Which of the crystals that contain caesium has the wanted formation energy

The task here is to find, among 10 crystals that contain caesium, a crystal whose formation energy is −2.976 eV/atom within 0.050 eV/atom. Each candidate is calculated in turn with PBE+U in VASP. We begin from the volume per atom of the candidates, taken from earlier calculations and given in the table that follows.

| candidate | volume per atom (Å³) |
|---|---|
| Cs2MnAs2O7 (Cc) | 22.7 |
| Cs6MnGe2O8 (P-1) | 24.4 |
| CsAlCoF6 (Imma) | 15.2 |
| Cs4MnCuF8 (I4/mcm) | 20.7 |
| CsCdFeF6 (Imma) | 18.3 |
| Cs4CdNi3F12 (R-3m) | 17.4 |
| Cs4BaNi3F12 (R-3m) | 19.2 |
| Cs2CrAg2O4 (C2/m) | 19.8 |
| Cs2KMn3F9 (R3m) | 18.4 |
| Cs3Mn2O4 (Fddd) | 20.7 |

The search is guided by a trend seen in earlier results for crystals that contain caesium, namely that those with a larger volume per atom mostly also have a higher formation energy. We begin with Cs2MnAs2O7, whose formation energy comes out at −1.999 eV/atom. We are above the target, so a crystal with a smaller volume per atom comes next. For Cs4BaNi3F12, with 19.2 Å³, the value is −2.904 eV/atom. The linear estimate from the last two results is a volume per atom of about 18.9 Å³. Among the remaining crystals, Cs2KMn3F9, with 18.4 Å³, is nearest, and its value is −2.985 eV/atom. This value lies within the tolerance of the target, so this crystal is the one we were looking for.